To find which of 9 crystals that contain germanium reaches a Young's modulus of 120.2 GPa within 8.0 GPa, we ran PBE calculations in VASP, one candidate at a time.

The mean nearest-neighbour distance of each candidate was already known from earlier calculations and is listed below.

| candidate | mean nearest-neighbour distance (Å) |
|---|---|
| Hf2SiGeO8 (Cmmm) | 1.89 |
| HfGeO4 (P2/c) | 1.93 |
| Mg6SiGe2 (Immm) | 2.76 |
| GeSn2Te2Se (P3m1) | 2.95 |
| CeCuGeH (P-3m1) | 2.13 |
| Si7GeC8 (P3m1) | 1.90 |
| Ga2Ge2O7 (Fd-3m) | 1.94 |
| Zr2GeSnO8 (I-42m) | 1.97 |
| Hf2SiGeO8 (Immm) | 1.89 |

Among crystals that contain germanium, a larger mean nearest-neighbour distance had mostly gone with a lower Young's modulus in earlier results, and we chose candidates accordingly.

1. For Si7GeC8, the first candidate, the result was 420.0 GPa.
2. This was too high, so a crystal with a larger mean nearest-neighbour distance came next: GeSn2Te2Se, whose mean nearest-neighbour distance is 2.95 Å. It gave 49.1 GPa.
3. From a linear estimate through the last two results, the target lay near a mean nearest-neighbour distance of 2.75 Å. Of the candidates left, Mg6SiGe2 came closest with 2.76 Å. It gave 102.9 GPa.
4. The value was below the target. We moved to a smaller mean nearest-neighbour distance and took CeCuGeH (2.13 Å), which gave 149.7 GPa.

Between 2.13 Å and 2.76 Å was where the mean nearest-neighbour distance of the wanted crystal should have been, according to the search rule and the results collected. When the search ended, no candidate left untried had a mean nearest-neighbour distance in that range. The result nearest to it came from Mg6SiGe2, at 102.9 GPa.